Using r2SCAN in VASP 6.6.1, I calculate the formation energy of 15 crystals that contain niobium one by one until one comes to −0.873 eV/atom, within 0.100 eV/atom. I list the known mean atomic mass for each candidate here.

| candidate | structure | mean atomic mass (u) |
|---|---|---|
| KSrNbWO6 | F-43m | 49.9 |
| Ta3NbW4 | Pmmm | 171.4 |
| NbBrN | Pmn2_1 | 62.3 |
| NbW3Si7Ge | Cm | 76.1 |
| Nb3Al2W3C4 | P3m1 | 77.7 |
| Zr3Nb2N5 | R-3m | 53.0 |
| CsScNb2O7 | P4/mmm | 43.2 |
| TaNbCo3Ru3 | P-4m2 | 94.2 |
| Ti2NbN3 | Pmmn | 38.4 |
| Nb4As3P | P1 | 78.4 |
| NbReW | Cmmm | 154.3 |
| NbInO4 | Cmmm | 45.3 |
| Ti4NbN5 | C2/m | 35.4 |
| NbSnPb2O6 | I4/m | 72.2 |
| NbPb2AsO6 | Pmm2 | 67.8 |

I choose the candidates using a trend from earlier results: among crystals that contain niobium, the formation energy is mostly higher where the mean atomic mass is higher. The first candidate is NbInO4, and its formation energy comes out as −2.500 eV/atom. The result is below the target. I therefore choose TaNbCo3Ru3, with a higher mean atomic mass of 94.2 u, and get −0.098 eV/atom. I draw a straight line through the last two points and read off a mean atomic mass of about 78.4 u. Among those left, Nb4As3P (78.4 u) is nearest, and I get −0.867 eV/atom. So this crystal is the one I wanted, and I stop here.